The target is a mean nearest-neighbour distance of 1.9981 Å for WC (P6_3mc), with a tolerance of 0.0002 Å, and the setting to be varied is the biaxial strain in the (0001) plane. The calculations are done with r2SCAN in VASP. Only the settings -2, -1, 0, +1 and +2 % are available for the runs.

The initial run is made at 0 % and gives 1.9996 Å. Stretching a crystal usually moves its atoms apart, as is known from physics. With the current value too high, this fixes the side on which the next setting lies, and -1 % was therefore run. Its result was 1.9980 Å. This result lies close enough to the target, so no further runs are needed. A closer estimate follows from interpolating between the runs, which gives about -0.94 % for exactly 1.9981 Å.